**Search among crystals of space group P1 that contain phosphorus for a target effective hole mass**

This report tracks a search among 9 crystals of space group P1 that contain phosphorus for an effective hole mass of 0.26 mₑ within 0.01 mₑ, using r2SCAN in VASP, one candidate per run. Known band gap of the candidates, from earlier calculations:

```
candidate      band gap (eV)
Mg2AsP7                 0.67
AlIn3As2P2              1.14
GaIn5As2P4              0.78
Zn4Sn4Sb2AsP5           0.57
Cd4Si3GeAs4P4           1.33
Al5In3As4P4             1.76
Al4Ga2SbAs3P2           1.51
Ga5InAs5P               0.80
Zn2Sn2SbAsP2            0.50
```

In earlier results for crystals of space group P1 that contain phosphorus, the effective hole mass is mostly larger where the band gap is larger. This is used to pick candidates.

The first candidate is Al5In3As4P4, with an effective hole mass of 0.28 mₑ. Above target. The next candidate, Al4Ga2SbAs3P2, has a smaller band gap of 1.51 eV and gives 0.25 mₑ. This crystal fits the target within tolerance, so the search stops here.